Tuning the density of Hf (hcp) by share of Hf replaced by Ti

We search for the share of Hf replaced by Ti that brings the density of Hf (hcp) to 6.95 g/cm³, with a tolerance of 0.40 g/cm³. Each run uses PBE in Quantum ESPRESSO. The choice of settings is limited to 0, 25, 50, 75 and 100 %.

We start at 100 % and obtain 4.57 g/cm³.

The first result, taken at an end of the range, was too low. This leaves only one direction open. Running with 75 % gives 7.12 g/cm³.

This falls within the tolerance. The search is complete after two runs.

For exactly 6.95 g/cm³, interpolation between the runs gives a setting of about 76.7 %.